For Bi2Sb2Te3Se3 (Pm), the share of Te replaced by S is varied until the lattice parameter a lies within 0.030 Å of 7.095 Å. The lattice parameter a at each setting is calculated with PBE+D3(BJ) in VASP. Runs are available only at 0, 33.3, 66.7 and 100 %.

At 66.7 %, the starting point, the result is 7.045 Å. Below target. A second point at 0 % is needed to see the direction and gives 7.287 Å. The results at 0 % and 66.7 % lie on either side of the target. The run at 33.3 % in between gives 7.177 Å. Neither 33.3 % nor 66.7 % gives a result within the tolerance, although the target of 7.095 Å falls between them. These are neighbouring settings, so no other choice remains. The closest result is 7.045 Å, for 66.7 %, and a straight line between the two points reaches the target at about 54 %.